**Locating a desired minimum direct gap among crystals that contain cadmium**

The aim was to identify which of 9 crystals that contain cadmium had a minimum direct gap of 1.1 eV within 0.1 eV. Candidates were calculated one after the other with r2SCAN in VASP. All calculations used structures previously relaxed with PBEsol.

The table below gives the known mean atomic mass of each candidate.

| candidate | structure | mean atomic mass (u) |
|---|---|---|
| CdSO4 | Cmcm | 34.7 |
| Cd2PbSeS2 | P3m1 | 95.9 |
| CdPb3S4 | R-3m | 107.8 |
| Zn2CdSe3 | I-4m2 | 80.0 |
| Lu2CdSe4 | spinel | 111.2 |
| Zn3CdTe4 | Pm | 102.4 |
| Cd3TeSe2 | P3m1 | 103.8 |
| Cd3Pb2SeS4 | Imm2 | 95.9 |
| Cd3HgS4 | Cm | 83.3 |

Earlier results for crystals that contain cadmium showed that those with a higher mean atomic mass mostly had a smaller minimum direct gap. This trend guided the choice of candidates.

For Zn3CdTe4, calculated first, the minimum direct gap came out as 1.6 eV.

To lower the result, we selected Lu2CdSe4, whose mean atomic mass of 111.2 u was higher, and obtained 1.1 eV.

This crystal was therefore identified as the one sought, and the search ended after two runs.